The question is which of 10 films that contain zinc has an ionisation energy of 6.129 eV, within 0.070 eV. I calculate the ionisation energy for one candidate at a time with HSE06@PBE in GPAW. The geometries had been relaxed with r2SCAN before I ran these calculations.

Before starting, I collect the known band gap of each candidate from earlier calculations in a table.

```
candidate       crystal structure    film  band gap (eV)
Zn5HgTe6(010)                  Cm  19.5 Å           1.88
Zn3SO2(110)                Cmc2_1  15.3 Å           3.07
MgZn2Te3(100)                Imm2   6.5 Å           2.47
Zn2CdSeS2(100)              I-4m2   7.9 Å           2.81
ZnTe(10-10)                P6_3mc   7.4 Å           2.25
ZnBeHgTe3(010)                 Cm   4.3 Å           2.70
Zn2TeS(11-20)                 R3m   6.1 Å           2.69
ZnCdTe2(11-20)               P3m1   6.6 Å           2.67
ZnO(100)                 P4_2/mnm  11.0 Å           2.76
ZnF2(001)                  rutile   7.8 Å           5.98
```

Earlier results for films that contain zinc show that those with a larger band gap mostly have a higher ionisation energy. I use this to guide the choice of the next candidate.

I start with ZnCdTe2(11-20). Its ionisation energy comes out as 5.933 eV. Since the result falls short of the target, I choose Zn2CdSeS2(100), with a larger band gap of 2.81 eV. It yields 6.533 eV. The last value is too high. I continue with Zn2TeS(11-20), whose band gap of 2.69 eV is smaller, and get 6.098 eV. The target of 6.129 eV is met by Zn2TeS(11-20), with 6.098 eV. This concludes the search after three runs.